The question is at which biaxial strain in the (100) plane the mean nearest-neighbour distance of LiH2ClO (Cmcm) reaches 1.437 Å, within 0.001 Å. We answer it with PET-OMat-S calculations in UPET 0.3.1. We can only run the calculation at a fixed set of settings, namely -0.75, 0, +0.75 and +1.5 %.

The first run, at 0 %, gives 1.440 Å.

The value so far is too high. We know that stretching a crystal usually moves its atoms apart, so the next setting should lie on the side that corrects this. That points to -0.75 %, which gives 1.436 Å.

This is close enough to the target of 1.437 Å, and we can stop.

Interpolating between the runs, we'd hit exactly 1.437 Å at about -0.562 %.